This search looks for the strain along [001] under uniaxial stress that gives Ti4Si7Ge (C2) a volume per atom of 14.30 Å³, within 0.02 Å³. Each run is a calculation with PET-OMat-S in UPET 0.3.1. Runs were possible at a fixed set of values, namely -1.2, 0, +1.2 and +2.4 %.

The first run, at 0 %, gives 14.40 Å³. A known effect guides the next step: stretching a crystal usually gives it more volume. The value so far is too high. So the search moves to -1.2 %. That run gives 14.30 Å³. The value falls within the tolerance. With two runs, the search is complete.